### Tuning the mean nearest-neighbour distance of SrSi2 (R-3m) by thickness of a film with (11-20) faces

To establish the thickness of a film with (11-20) faces that gives SrSi2 (R-3m) a mean nearest-neighbour distance of 2.608 Å, within 0.004 Å, a series of PBEsol calculations is run in GPAW 26.7.0. Calculations are available only at 3.9, 5.8, 7.8 and 9.7 Å.

The first run, at 3.9 Å, gives 2.529 Å.

A value that is too low at the very edge of the range leaves only one direction open. Accordingly, 5.8 Å is tried next, with a result of 2.540 Å.

The last step moved the value in the right direction but not far enough. The next run is at 7.8 Å, further along, and gives 2.565 Å.

The direction of the last step was correct, but its size was not sufficient. A run further on, at 9.7 Å, yields 2.607 Å.

This lies within the tolerance, and no further runs are required.